# Screening of crystals that contain oxygen for a target value of bulk modulus

The aim is to identify which of 9 crystals that contain oxygen has a bulk modulus of 215.79 GPa, within 6.00 GPa. The bulk modulus is calculated for one candidate at a time with SevenNet-l3i5 in SevenNet.

Earlier calculations provide the formation energy for every candidate, as shown below.

```
candidate           formation energy (eV/atom)
Mg5Zn2O7 (Immm)                        -2.3027
SrMg2CO (P3m1)                         -0.7428
ZrHfSiGeO8 (P2)                        -2.8009
CaSn2PbO6 (P4/mmm)                     -1.7061
Y2SiGeO7 (Cm)                          -2.9061
SiGe2PbO8 (P2)                         -1.5578
ZrHf2NbO8 (C2/m)                       -3.1531
K3SbO3 (I-43m)                         -1.5475
Sr3LiSbO6 (R-3c)                       -2.4025
```

Earlier results for crystals that contain oxygen show that those with a higher formation energy mostly have a lower bulk modulus. This is used to guide the choice of candidates.

The search begins with Y2SiGeO7, giving 128.72 GPa. Being below the target, the result points to a lower formation energy. For ZrHf2NbO8 (formation energy -3.1531 eV/atom), the calculation gave 210.06 GPa. This is within the tolerance of the target, so this crystal is the one sought, and the search was ended after two runs.